Fe3Pt (Cu3Au type): the pressure is sought at which the lattice parameter a equals 3.68 Å within 0.01 Å. Runs use PBE in VASP. The available settings are limited to 0, 3, 6, 9 and 12 GPa.

At 0 GPa the result is 3.73 Å.
Pressure usually shortens the lattice parameters. With the value too high, the next run uses 6 GPa and gives 3.70 Å.
A straight line through the last two runs reaches the target at about 10.0 GPa. The nearest available setting, 9 GPa, gives 3.68 Å.
This is within tolerance. The search ends.